# Finding the thickness of a film with (001) faces that gives TiSi2 (Fddd) a chosen work function

Problem: find the thickness of a film with (001) faces for which the calculated work function of TiSi2 (Fddd) lies within 0.02 eV of 3.77 eV. Method: PBE, in VASP. A relaxation with PBEsol preceded these calculations and provided the crystal structures. Only the following settings are available for runs: 4.2, 6.4, 8.5 and 10.6 Å.

Starting at 4.2 Å, we find 3.99 eV.

The result at the extreme setting exceeds the target, which leaves settings on a single side. Of these, 8.5 Å is the next to run, and it returns 3.71 eV.

Since the target falls between the values at 4.2 Å and 8.5 Å, the next run is at 6.4 Å, in between. The result is 3.78 eV.

That is within the tolerance, and the search is complete.